The band gap of crystals of space group R-3 and the choice of a suitable crystal

Using PBE in GPAW 26.7.0, the band gap is calculated for one candidate after another, in order to find which of 14 crystals of space group R-3 reaches 2.3 eV within 0.2 eV. Prior to the calculations, each crystal structure had been relaxed with PBEsol.

The candidates are listed below together with their known mean atomic mass.

| candidate | mean atomic mass (u) |
|---|---|
| InBiO3 | 74.36 |
| KNbO3 | 36.00 |
| MgTiB2O6 | 18.98 |
| TiZnCl6 | 40.74 |
| In6TeO12 | 53.08 |
| Li2NbOsO6 | 39.30 |
| ZrZnBr6 | 79.50 |
| ScInF6 | 34.22 |
| NbBiH2O6 | 39.99 |
| LiNbO3 | 29.57 |
| NaNbO3 | 32.78 |
| ZnGeO3 | 37.20 |
| Ba2TaBiO6 | 76.06 |
| LiSbF6 | 30.34 |

The choice is guided by earlier results for crystals of space group R-3: where the mean atomic mass is higher, the band gap mostly takes a smaller value. The search begins with KNbO3. Its band gap is calculated to be 4.0 eV. The result lies above the target. The next choice is therefore In6TeO12, whose mean atomic mass of 53.08 u is higher. Its result is 1.3 eV. The last two results suggest, by a linear estimate, a mean atomic mass of about 46.75 u. TiZnCl6 is closest among those left, at 40.74 u. It yields 1.8 eV. The value is too low. Taking ZnGeO3 next, whose mean atomic mass is 37.20 u and thus lower, gives 2.4 eV. As this agrees with the target value of 2.3 eV within the tolerance, this crystal is the one sought.